The aim is to find, among 11 crystals of space group Immm, a crystal whose volume per atom is 10.9 Å³ within 0.6 Å³. Each candidate is calculated in turn with PBEsol in VASP 6.6.1. The candidates and their known mean atomic masses are listed below.

| candidate | mean atomic mass (u) |
|---|---|
| Co3Ni2Si10 | 38 |
| Ti3Nb2N5 | 40 |
| Al2Ni | 38 |
| ZrNbGe2 | 82 |
| Sr3LaBi2 | 137 |
| Zr3SiO8 | 36 |
| Ni4Rh | 68 |
| RbO | 51 |
| MgHg2Se3 | 110 |
| K2PdS2 | 50 |
| HfV4N5 | 45 |

We rely on a trend found in earlier results for crystals of space group Immm. A higher mean atomic mass there mostly comes with a larger volume per atom. This trend informs which candidate to try.

Starting with Al2Ni, the result is 13.1 Å³. Since the value is too high, Zr3SiO8 is taken next for its lower mean atomic mass of 36 u. The result is 11.4 Å³. This value is within the tolerance. The search ends with this crystal, after two runs.